## Matching a required electron affinity within films that contain aluminium

Among 15 films that contain aluminium, an electron affinity of 2.8 eV, within 0.1 eV, is sought. Each candidate is calculated in turn with HSE06 in VASP 6.6.1. Before these calculations, each structure was relaxed with PBEsol. Values of the band gap, taken from earlier calculations, are listed for all candidates.

```
candidate             crystal structure                     film  band gap (eV)
Al2GaSbAs2(11-20)                  P3m1                    8.3 Å          1.494
Al2In2PN3(010)                       Cm                    8.8 Å          1.905
Al5Sb3As2(100)                    I-4m2                    4.2 Å          1.979
Sc5AlN6(10-10)                     P31m                    5.4 Å          1.782
ScAlInN3(001)                         –  10 Å, Al at the surface          0.975
Zn7Al7As2P5S7(11-20)                  –  13 Å, As at the surface          2.535
Al2O3(0001)                        R-3c                    8.7 Å          6.443
AlInAsP(11-20)                     P3m1                    6.1 Å          1.729
Al2Ga2InP5(100)                   I-4m2                    5.9 Å          0.810
Al3As2P(100)                      I-4m2                    5.9 Å          0.912
Al4BSb5(100)                       Imm2                    8.4 Å          1.051
Al3GaSb3P(010)                       Cm                    4.2 Å          2.129
AlIn2SbAs2(010)                    Imm2                    6.5 Å          0.458
Al2PN(11-20)                       P3m1                    3.5 Å          3.550
AlIn2Cu3O6(100)                       –   14 Å, O at the surface          1.271
```

Among films that contain aluminium, those with a larger band gap have mostly had a smaller electron affinity in earlier results, and the search uses this. The first candidate is Al4BSb5(100), with an electron affinity of 4.2 eV. This is too high, so the next candidate has a larger band gap: Zn7Al7As2P5S7(11-20), with 2.535 eV. It gives 3.8 eV. The last two results, joined by a straight line, suggest a band gap of about 6.245 eV. The nearest candidate still available is Al2O3(0001) at 6.443 eV. It gives 1.5 eV. Drawing a straight line through the two most recent results points to a band gap of roughly 4.234 eV. Among the candidates left, Al2PN(11-20) lies closest, at 3.550 eV, and its calculation returned 2.8 eV. This is within the tolerance, and the search stops at this crystal after four runs.